### Setting the volume per atom of CdCu2SnSe4 (I-42m) through the biaxial strain in the (001) plane

The aim is to find the biaxial strain in the (001) plane at which CdCu2SnSe4 (I-42m) has a volume per atom of 25.93 Å³, to within 0.02 Å³. Calculations use PBE in VASP. Calculations can be done at 0, +1, +2 and +3 % only.

A first calculation at 0 % yields 25.45 Å³. The value so far is too low. Since stretching a crystal usually gives it more volume, the next setting is +1 %. It gives 25.62 Å³. From a straight line through the last two points, the target lies at about +2.8 %. The run at +3 % gives 25.94 Å³. That is close enough to 25.93 Å³. No further runs are needed.